Exercise: at which biaxial strain in the (100) plane does the density of AlW2Mo3 (Pm) reach 12.391 g/cm³, within 0.030 g/cm³? We answer this with PBEsol calculations in CP2K. Consider only -1, 0, +1 and +2 %, since runs at any other setting are not possible here.

We begin at 0 % and obtain 12.300 g/cm³. The value so far is too low. Since stretching a crystal usually lowers its density, the next setting is -1 %. It gives 12.445 g/cm³. The settings -1 % and 0 % are neighbours, and the target 12.391 g/cm³ lies between their results, but neither result is within the tolerance. The closer of the two is -1 %, with 12.445 g/cm³. Linear interpolation between the two results reaches the target at about -0.6 %.